For ZrAlCN (P4/mmm), I searched for the biaxial strain in the (001) plane that gives a Fermi velocity of 5.171 ×10⁵ m/s within 0.009 ×10⁵ m/s, using calculations with PBEsol in VASP. I could only run the calculations at -1.5, -0.75, 0, +0.75 and +1.5 %.

I began with a run at -0.75 %, which gave 5.220 ×10⁵ m/s. Since the result was too high and a single run did not show the direction, I ran a second calculation at 0 %, which gave 5.207 ×10⁵ m/s. The straight line through the two most recent points meets the target at about +2.08 %, so I chose +1.5 % as the nearest possible setting. This gave 5.056 ×10⁵ m/s. Because the target fell between the values at 0 % and +1.5 %, I picked +0.75 % as a point in between, which gave 5.170 ×10⁵ m/s. Because this result is within the tolerance of the target, I did not need any further runs. If I interpolate between the runs, exactly 5.171 ×10⁵ m/s would be reached at about +0.730 %.